**Target mean nearest-neighbour distance of CoPdSO (R3m): scan over strain along [0001] under uniaxial stress**

The task was to find the strain along [0001] under uniaxial stress at which the mean nearest-neighbour distance of CoPdSO (R3m) reached 2.0168 Å, within 0.0020 Å. This was answered with calculations using PBEsol in VASP. Only the settings -2.4, -1.2, 0, +1.2 and +2.4 % were accessible to the calculations.

The search began with a run at +1.2 % and a result of 2.0254 Å. The result was too high, and it is known that stretching a crystal usually moves its atoms apart. The search therefore moved to -1.2 %, which gave 2.0072 Å. From the last two runs, a linear estimate placed the target near +0.1 %. We used the closest available setting, 0 %, and obtained 2.0160 Å. With this result inside the tolerance, the search was complete after three runs.